Dependence of the mean nearest-neighbour distance of Ga2In2TeSe3 (P3m1) on shear strain between [11-20] and [1-100]

The shear strain between [11-20] and [1-100] required for Ga2In2TeSe3 (P3m1) to have a mean nearest-neighbour distance of 2.6016 Å, within a tolerance of 0.0004 Å, is found through a series of PBE+D3(BJ) calculations in VASP. Calculations are available only at the settings 0, +1.12, +2.25 and +3.38 %.

The first run, at 0 %, gives 2.6051 Å. The value from the first run, made at the end of the available range, is too high. The search accordingly moves to the settings that remain on one side, beginning with +1.12 %, which gives 2.6017 Å. This value lies within the tolerance of the target, so the search stops here.